### Co2NiRuSi8 (Cmmm): finding the biaxial strain in the (001) plane that gives the wanted mean nearest-neighbour distance

At what biaxial strain in the (001) plane does the mean nearest-neighbour distance of Co2NiRuSi8 (Cmmm) reach 2.2962 Å, within 0.0010 Å? We answer this with PBEsol calculations in VASP. The calculations can be done at -2, -1, 0, +1 and +2 %. No other settings are available.

The first try is at 0 %, and it gives 2.3117 Å. The last value was too high. Since stretching a crystal usually moves its atoms apart, the right move is toward -2 %. The result there is 2.2963 Å. The search ends here, after two runs, since this result meets the target within the tolerance.